Strain along [100] under uniaxial stress required for a target mean nearest-neighbour distance in Hf2NbVO8 (Cmm2)

At which strain along [100] under uniaxial stress does the mean nearest-neighbour distance of Hf2NbVO8 (Cmm2) come to 1.9868 Å, within 0.0009 Å? Calculations with PBEsol in VASP answer this. The available settings are limited to -3, -2, -1 and 0 %, and no runs are possible between or beyond them.

The search begins at 0 %. The result is 1.9973 Å. The value so far is too high. Since stretching a crystal usually moves its atoms apart, the next run moves to -2 %, which gives 1.9870 Å. The value falls within the tolerance of the target, which completes the search in two runs.